Which of 8 films that contain antimony comes to an ionisation energy of 5.164 eV, within 0.040 eV, was determined through successive PBEsol calculations in the unnamed code, one candidate per run.

For each candidate, the mean nearest-neighbour distance had already been calculated. These values are as follows.

```
candidate,crystal structure,film,mean nearest-neighbour distance (Å)
LaSbO4(010),Pbcn,6.5 Å,2.0135
Al3In2Sb5(11-20),R3m,8.9 Å,2.6893
AlInSbP(11-20),R3m,4.2 Å,2.4525
Al2Ga3Sb4As(100),Imm2,4.3 Å,2.5540
Ga4SbAsP2(11-20),R3m,6.0 Å,2.4053
Sr2GaSbO6(100),I4/m,8.3 Å,2.0186
SrCaSbI(110),P4/mmm,13.2 Å,3.1649
Ga2InB2Sb5(11-20),R3m,8.2 Å,2.4211
```

Among films that contain antimony, a larger mean nearest-neighbour distance has in earlier results mostly gone with a lower ionisation energy, which served as a guide in choosing the next candidate.

The initial candidate, SrCaSbI(110), has a calculated ionisation energy of 3.559 eV.

As the value is below the target, Ga4SbAsP2(11-20) is chosen next for its smaller mean nearest-neighbour distance of 2.4053 Å, and it gives 5.079 eV.

Too low a value calls for a smaller mean nearest-neighbour distance, so Sr2GaSbO6(100), with 2.0186 Å, follows and gives 6.019 eV.

The search ended without a match. Taken together, the results and the rule that guided the search place the sought crystal at a mean nearest-neighbour distance between 2.0186 Å and 2.4053 Å, yet none of the remaining candidates falls within that interval. The closest value obtained was that of Ga4SbAsP2(11-20), at 5.079 eV.